Target uniaxial stress of SiGe (P3m1): scan in strain along [0001] under uniaxial stress

Target: uniaxial stress of SiGe (P3m1) equal to 2.533 GPa (tolerance 0.300 GPa). Varied: strain along [0001] under uniaxial stress. Method: r2SCAN, GPAW. The permitted settings are -2, -1, +1 and +2 %. No other values can be requested.

The search starts at +1 %, which gives 1.717 GPa. The current value is too low. Since more stretching needs more tensile stress, the next setting is +2 %, which gives 3.378 GPa. The target 2.533 GPa is bracketed but not met. The results for +1 % and +2 %, two neighbouring settings, both miss the tolerance. +1 % is the closer of the two, with 1.717 GPa. A linear fit through both results meets 2.533 GPa at about +1.5 %.